**Worked example: searching crystals of two elements for a given transverse speed of sound**

Suppose a transverse speed of sound of 0.9 km/s is required, within 0.2 km/s. Which of 16 crystals of two elements provides it? We calculate candidates one at a time, using UPET with PET-OMAD-S. From earlier calculations we already have the volume per atom for every candidate:

```
candidate   structure  volume per atom (Å³)
CaGa             Cmcm                 25.01
TiSi2            Fddd                 13.79
SiC7             P3m1                  6.74
CaTl3      Cu3Au type                 26.99
AlAg        NiAs type                 16.10
RuSe2            Pnnm                 17.92
SiGe            P-6m2                 21.21
In4Se3           R-3m                 25.28
SiAs2            Pa-3                 18.27
Ga4Ag3         I4/mmm                 17.00
GaF3             R-3c                 11.84
AlAg             Pmmn                 16.09
NbPt2            Immm                 15.54
CoSb        NiAs type                 16.26
LiCl        rock salt                 16.23
CsAu        CsCl type                 35.97
```

Here we rely on earlier results for crystals of two elements, in which a larger volume per atom mostly goes together with a lower transverse speed of sound. To start, we take GaF3, which gives 3.2 km/s. To bring the value down, SiAs2 is calculated (volume per atom 18.27 Å³, larger): 3.1 km/s. Too high, then. Next is CaGa, whose volume per atom of 25.01 Å³ is larger, and it yields 2.6 km/s. To bring the result down, the search picks a crystal with a larger volume per atom: CaTl3 (26.99 Å³). It gives 1.3 km/s. Too high, then. Next is CsAu, whose volume per atom of 35.97 Å³ is larger, and it yields 1.0 km/s. Since this crystal meets the target, the search is complete after five runs.